## Identifying one of the crystals of three elements with a specified band gap

Of 8 crystals of three elements, the one whose band gap equals 1.322 eV to within 0.100 eV is to be identified. Calculations are done singly, with LAK using VASP. The crystal structures were relaxed beforehand with HSE06. For all candidates, the mean atomic mass is available in advance. The values are as follows.

```
candidate          mean atomic mass (u)
Ag2SiSe3 (Cmc2_1)                 80.12
Al2BAs3 (Imm2)                    48.26
BiFeO3 (R3c)                      62.56
AgGaS2 (I-42d)                    60.43
K7LiO4 (P-43m)                    28.72
Ti3SiO8 (P3m1)                    24.97
Cd4SeS3 (Cm)                      78.10
TiSi3O8 (P3m1)                    21.68
```

Among crystals of three elements, a higher mean atomic mass has in earlier results mostly gone with a smaller band gap, and the selection is made accordingly.

The search began with TiSi3O8. Its band gap came out as 5.017 eV. Too high. Following the rule of thumb, Cd4SeS3 was chosen next for its higher mean atomic mass of 78.10 u, and it gave 1.714 eV. As the value is too high, the search moved to a higher mean atomic mass, choosing Ag2SiSe3 (80.12 u). The calculation gave 1.315 eV. This identifies the crystal in question, and no further candidates were examined.